We want to find the strain along [010] under uniaxial stress at which ScAlGaInO6 (Cm) has a band gap of 2.337 eV, give or take 0.009 eV. To get there we run LDA calculations in GPAW. These calculations use structures that were relaxed with a different method, PBEsol. The settings we can run are -1.5, 0, +1.5 and +3 %, and those are the only ones available to us.

At 0 %, our first calculation comes out at 2.462 eV. The value is above the target, and one point doesn't show us the direction. A second run at -1.5 % gives 2.516 eV. A straight line through the last two runs reaches the target at about +3.5 %. The nearest setting we can use is +3 %, and it gives 2.336 eV. This is close enough to 2.337 eV, and we can stop after three runs.